The band gap of GeO2 (rutile) was calculated with VASP at the PBE level for several values of the biaxial strain in the (001) plane, until a value of 1.12 eV was reached within 0.02 eV. Runs can be performed only at the settings -3, -1.5, 0, +1.5 and +3 %, and no intermediate values are accessible.

At -3 %, a value of 1.49 eV was obtained.

The first run sat at the edge of the available settings and exceeded the target. The search therefore moved inward to -1.5 %, where the result was 1.33 eV.

A straight line through the last two runs reaches the target at about +0.5 %. The nearest available setting, 0 %, gave 1.20 eV.

A linear estimate based on the last two results places the target near +0.9 %. The closest available setting is +1.5 %, at which 1.11 eV was obtained.

Agreement within the tolerance was thereby reached after four runs, and the search was ended.

The following table collects every run described in this section, in the sequence in which it was carried out.

| strain (%) | band gap (eV) |
|---|---|
| -3 | 1.49 |
| -1.5 | 1.33 |
| 0 | 1.20 |
| 1.5 | 1.11 |